**On the dependence of the volume per atom of Si (C2/m) on biaxial strain in the (010) plane**

Calculations with PBEsol, run in the unnamed code, are used to locate the biaxial strain in the (010) plane at which the volume per atom of Si (C2/m) comes to 20.800 Å³, with a tolerance of 0.060 Å³. Calculations are available at 0, +1.2, +2.4 and +3.6 % and at no other settings.

The search opens with a run at +2.4 %, which gives 21.587 Å³. The value so far is too high. Since stretching a crystal usually gives it more volume, the next setting is +1.2 %, which gives 21.191 Å³.

A linear estimate from the last two results puts the target near 0.0 %. The closest setting that can be used is 0 %, where the result is 20.815 Å³. With 20.815 Å³ at 0 %, the target of 20.800 Å³ is reached within the tolerance. The search took three runs.